The question is at which biaxial strain in the (001) plane the density of NiPtGe2 (Pmc2_1) reaches 10.97 g/cm³, within 0.01 g/cm³. Calculations with PBE in CP2K 2026.2 answer it. No runs can be made at settings other than -2.4, -1.6, -0.8 and 0 %.

The first setting is 0 %. It yields 10.76 g/cm³.

The current value is too low. It is known that stretching a crystal usually lowers its density. The next setting is chosen on that basis. The run uses −0.8 %. It gives 10.84 g/cm³.

A straight line through the last two runs reaches the target at about −2.10 %. The nearest available setting is −2.4 %. It gives 10.97 g/cm³.

This lies within the tolerance. The search ends after three runs.

Below, the runs are listed in the order in which they were carried out.

| strain (%) | density (g/cm³) |
|---|---|
| 0 | 10.76 |
| −0.8 | 10.84 |
| −2.4 | 10.97 |